## Crystals of space group I-42d: search for a crystal with the required volume per atom

Calculations with r2SCAN+SOC in the unnamed code were run one candidate at a time to find which of 14 crystals of space group I-42d gives a volume per atom of 34.13 Å³ within 0.60 Å³.

The table below gives the known mean atomic mass for every candidate.

| candidate | mean atomic mass (u) |
|---|---|
| GaCuS2 | 49.35 |
| TlCuTe2 | 130.78 |
| ZnSiP2 | 38.85 |
| ScAgSe2 | 77.69 |
| AgInTe2 | 119.47 |
| SiGeN2 | 32.18 |
| YCuTe2 | 101.91 |
| AlAgTe2 | 97.51 |
| MgHgTe2 | 120.02 |
| InCuTe2 | 108.39 |
| LiGaS2 | 35.20 |
| InCuSe2 | 84.08 |
| TlCuSe2 | 106.47 |
| ScCuSe2 | 66.61 |

The choice was guided by earlier results for crystals of space group I-42d, among which a higher mean atomic mass mostly went with a larger volume per atom.

The initial candidate, TlCuSe2, yielded a volume per atom of 25.54 Å³.

Since the value fell short of the target, MgHgTe2 was chosen for its higher mean atomic mass of 120.02 u. The result was 34.43 Å³.

This crystal matched the requirement, and the search ended after two runs.